The density of Sc2Al2InN5 (R-3m) depends on the strain along [0001] under uniaxial stress. We look for the setting that gives 5.32 g/cm³, within 0.01 g/cm³. Each run uses PBEsol in VASP. Only a fixed set of settings is available: -1, 0, +1 and +2 %.

We start at 0 %. The result is 5.28 g/cm³. Physics points the way here: stretching a crystal usually lowers its density. With the value too low, we pick -1 %. The result is 5.31 g/cm³. The search ends here. -1 % gives 5.31 g/cm³, which meets the target of 5.32 g/cm³.